Among 10 films that contain iridium, we look for a density of states near the Fermi level of 0.349 states/eV per atom. Anything within 0.040 states/eV per atom will do. The density of states near the Fermi level comes from PBE calculations in SIESTA 5.4.2, done for one candidate after another.

Each candidate's mean nearest-neighbour distance is known from earlier calculations. The table lists them.

| candidate | crystal structure | film | mean nearest-neighbour distance (Å) |
|---|---|---|---|
| NiPt2IrSi4(110) | – | 9 Å, Ir at the surface | 2.361 |
| Al2CoIr(110) | – | 8 Å, Al at the surface | 2.501 |
| IrTe2(10-11) | CdI2 type | 8.6 Å | 2.643 |
| NiIrRu2(110) | – | 8 Å, Ni at the surface | 2.538 |
| IrRu(110) | P4/mmm | 11.4 Å | 2.638 |
| Ti2Al3Ir(010) | – | 12 Å, Ir at the surface | 2.692 |
| PtIrO4(010) | Cmmm | 9.7 Å | 1.984 |
| IrWO4(100) | P-42_1m | 6.9 Å | 1.909 |
| AgIrRu2(110) | – | 8 Å, Ag at the surface | 2.630 |
| CoNi2CuIr(001) | – | 12 Å, Ir at the surface | 2.454 |

We can use a trend seen in films that contain iridium. Those with a larger mean nearest-neighbour distance mostly have a higher density of states near the Fermi level.

We begin with NiIrRu2(110). Its calculated density of states near the Fermi level is 1.476 states/eV per atom. Above the target, so the next candidate should have a smaller mean nearest-neighbour distance. IrWO4(100), at 1.909 Å, gives 0.369 states/eV per atom. We have found the crystal we were looking for. The search is over.